For Ta2AsP (Imm2), the thickness of a film with (010) faces giving a mean nearest-neighbour distance of 2.5334 Å, within 0.0030 Å, was sought. The runs used PET-OMat-S in UPET. Runs were available for 3.4, 5.1, 6.8 and 8.6 Å, and only for these.

Starting at 6.8 Å, the calculation returned 2.5230 Å.

A second run was made at 3.4 Å, because the value was too low and one run did not show the direction. This run gave 2.4706 Å.

The last step went the wrong way, so 8.6 Å, on the other side, was run next. It gave 2.5319 Å.

With this the target of 2.5334 Å was met within the tolerance, and the search stopped.

The following table records every run in the order it was made.

| thickness (Å) | mean nearest-neighbour distance (Å) |
|---|---|
| 6.8 | 2.5230 |
| 3.4 | 2.4706 |
| 8.6 | 2.5319 |